The study seeks the biaxial strain in its plane at which Sb2S3 (single layer) has a band gap of 0.681 eV, within 0.010 eV. We run PBEsol in GPAW 26.7.0 to find it. Runs are available at -1, -0.5, 0, +0.5 and +1 % and at no other setting.

A first calculation at 0 % gives 0.632 eV. The value lies below the target. With only one run, the direction is unclear, so a second run at +0.5 % follows and gives 0.581 eV. A straight line through the last two runs reaches the target at about −0.48 %. The nearest available setting, −0.5 %, gives 0.684 eV. The value is close enough to the target, so the search concludes after three runs.